The task: find the pressure at which BaSeO4 (F-43m) has a band gap of 5.418 eV, within 0.010 eV. We calculate with HSE06@PBE in GPAW. The calculations start from crystal structures that PBEsol has already relaxed. We treat the settings as a discrete list: 0, 2.5, 5, 7.5 and 10 GPa. A run at any value outside this list is not possible.

A first calculation at 0 GPa gives 5.232 eV.

Our first choice is the setting at one end of the range, and the result is too low. Only one side is left to search. We continue with 5 GPa, which gives 5.362 eV.

We fit a straight line to the last two runs and read off about 7.2 GPa. The run at 7.5 GPa, nearest to that, gives 5.413 eV.

This is within the tolerance, so the search stops here.